## Finding the pressure at which Al3CoNiCu (Cmcm) reaches a target volume per atom

Calculations at the PBEsol level in the unnamed code were used to locate the pressure at which Al3CoNiCu (Cmcm) attains a volume per atom of 11.951 Å³, to within 0.030 Å³. Runs can be carried out only at 0, 3, 6 and 9 GPa, with no intermediate settings.

At 0 GPa, the initial run returns 12.161 Å³. So far the value is too high. It is known that pressure lowers the volume per atom, and the search therefore continues with 3 GPa, for which we obtain 11.938 Å³. With this result inside the tolerance, the search stops, having taken two runs in total. By interpolating between the calculated points, we estimate that exactly 11.951 Å³ is reached near 2.83 GPa.